We sought the biaxial strain in the (001) plane at which the density of SrS (rock salt) reaches 3.382 g/cm³ to within 0.010 g/cm³, using PET-MAD-S 1.6 calculations in UPET 0.3.1. Runs are available at 0, +1.2, +2.4 and +3.6 % and at no other settings.

At 0 %, the initial run gave a value of 3.593 g/cm³. The next setting, +2.4 %, was selected on physical grounds: the value so far was too high, and stretching a crystal usually lowers its density. This run gave 3.455 g/cm³. From a linear estimate through the last two runs, the target should be reached at roughly +3.7 %. At +3.6 %, the closest accessible setting, the value was 3.389 g/cm³. With this value inside the tolerance, the search was concluded.

The following table gathers every run mentioned in this section, arranged in the order in which each was made.

```
strain (%),density (g/cm³)
0,3.593
2.4,3.455
3.6,3.389
```